We require the pressure that brings the minimum direct gap of ScAlN2 (R3m) to 3.59 eV (tolerance 0.01 eV). Runs were made with VASP at the r2SCAN level. The settings that can be calculated are 0, 4, 8 and 16 GPa. Values in between cannot be run.

The first run, at 0 GPa, gives 3.56 eV. Starting from an extreme setting produced a value that is too low, so every remaining candidate lies on the opposite side. Running 8 GPa next yields 3.62 eV.

The last two runs, joined by a straight line, point to about 4.0 GPa. The run at 4 GPa, the nearest available, gives 3.59 eV. This is within tolerance of the target, so the search ends after three runs.

For reference, all runs are tabulated below in chronological order.

```
pressure (GPa)  minimum direct gap (eV)
0                                  3.56
8                                  3.62
4                                  3.59
```